Search for a specified volume per atom in crystals of space group Cmce

This section identifies which of 12 crystals of space group Cmce reaches a volume per atom of 21.506 Å³ to within 0.700 Å³. Each candidate is calculated in turn with MACE-MPA-0 in MACE.

The candidates and their known mean atomic mass are as follows.

| candidate | mean atomic mass (u) |
|---|---|
| LaSeO | 78 |
| Ba4Ti3O10 | 50 |
| Ca2TaO4 | 46 |
| LaTeO | 94 |
| LuBi2 | 198 |
| SnBi | 164 |
| Ag2Se | 98 |
| RuGe2 | 82 |
| Hf2Ni3Si4 | 72 |
| YBi2 | 169 |
| SiO2 | 20 |
| LaSO | 62 |

Earlier results for crystals of space group Cmce show that those with a higher mean atomic mass mostly have a larger volume per atom. This guides the choice of candidates.

The first candidate is Ca2TaO4, with a calculated volume per atom of 13.720 Å³.

This is below the target, so a crystal with a higher mean atomic mass is next: Ag2Se, with 98 u. It gives 21.372 Å³.

The search is thus complete after two runs, with this crystal as the result.